Our goal is a crystal with a band gap of 1.9 eV, within 0.1 eV, chosen from 12 crystals that contain zinc. The calculations use PBEsol in ABINIT, and we run them for one candidate at a time. The crystal structures used here were relaxed beforehand with a different method, PBE. We already know the mean atomic mass of every candidate. It is shown in the table below.

| candidate | structure | mean atomic mass (u) |
|---|---|---|
| ZnHg2S3 | Imm2 | 93.8 |
| ZnSnO2 | R3m | 54.0 |
| Zn2Hg3PbS6 | P3m1 | 94.3 |
| ZnHg2Te2S | Cm | 125.6 |
| Zn2AlCuSe4 | I-42m | 67.1 |
| ZnIn4GeN6 | Cm | 56.8 |
| MgZn2O3 | P6_3mc | 33.8 |
| Zn4TeSeS2 | P-4m2 | 66.5 |
| ZnFeNiSn | P4mm | 74.7 |
| SrZn2N2 | P-3m1 | 49.3 |
| Zn2SeS | P-4m2 | 60.4 |
| ZnS | wurtzite | 48.7 |

Earlier calculations on crystals that contain zinc show a trend that guides our choice: crystals of this kind with a higher mean atomic mass mostly have a smaller band gap. Our first choice is ZnSnO2, and the calculation gives 0.4 eV. Too low. So the next pick has a lower mean atomic mass. ZnS, with 48.7 u, gives 1.9 eV. This falls within the tolerance, so the search is complete after two runs, and this crystal is our answer.